## Searching crystals of space group P1 for a given minimum direct gap

Among 10 crystals of space group P1, we are looking for one with a minimum direct gap of 1.435 eV, within 0.100 eV. We compute the minimum direct gap for one crystal after another, using r2SCAN+D3(BJ) in GPAW 26.7.0. The table below gives the mean atomic mass of each candidate, which we know in advance.

```
candidate	mean atomic mass (u)
Se5S	71.2
H2SO3	13.7
P8Se11S	57.4
P8TeSe11	62.2
In4SeS3	79.3
GaIn2Se3	89.4
TeH2O3	29.6
P8Se11O	56.6
H2SeO3	21.5
Be4I5Br3	75.9
```

To choose the next candidate, we lean on earlier results for crystals of space group P1, which show that those with a higher mean atomic mass mostly have a smaller minimum direct gap. Our first choice is H2SeO3, and we get 5.078 eV. Too high. Se5S, whose mean atomic mass is 71.2 u, is higher in mean atomic mass and gives 1.431 eV. That matches the target of 1.435 eV, and we can stop after two runs.